### Finding the biaxial strain in the (0001) plane at which CuRhO2 (R-3m) reaches a target volume per atom

To find the biaxial strain in the (0001) plane that brings the volume per atom of CuRhO2 (R-3m) to 11.822 Å³ (tolerance 0.020 Å³), we ran a series of PET-OMAD-S calculations in UPET 0.3.1. Only the settings 0, +1.2, +2.4 and +3.6 % are accessible in the present set of runs.

Our initial setting of 0 % gives 11.506 Å³.

At this stage the result was too low. It is known that stretching a crystal usually gives it more volume, so +2.4 % was chosen next, giving 11.818 Å³.

No further settings were tried, as this value falls within the tolerance. The search thus required two runs.